Among 11 crystals of three elements, the task is to find one with a band gap of 1.07 eV, within 0.10 eV. Candidates were run with B3LYP in VASP, one by one. Structures were relaxed with PBE first, and the properties were then calculated on those fixed structures with a different method. The table below gives the mean atomic mass of each candidate, which is known beforehand.

```
candidate,mean atomic mass (u)
Cs2SnI6 (Fm-3m),127
Si4SnC5 (P3m1),29
KCuCl2 (P4/mmm),43
SrCeO3 (P3m1),55
Ga3Sb2P (I-4m2),81
BaSnO3 (cubic perovskite),61
FePO4 (P3_121),25
GaIn3N4 (P-43m),59
Tl3PBr6 (Fm-3m),112
Y2TiO5 (Cmcm),38
HgZnTe2 (P-4m2),130
```

Earlier results for crystals of three elements show that those with a higher mean atomic mass mostly have a smaller band gap. This guides the choice of the next candidate. A first calculation for Y2TiO5 yields a band gap of 5.03 eV. Above the target, so the search turns to a higher mean atomic mass. For Cs2SnI6, with a mean atomic mass of 127 u, the result is 1.35 eV. Too high, so we looked for a higher mean atomic mass. The choice is HgZnTe2, whose mean atomic mass is 130 u, and the result is 1.06 eV. The search is finished: this is the crystal that was sought, found after three runs.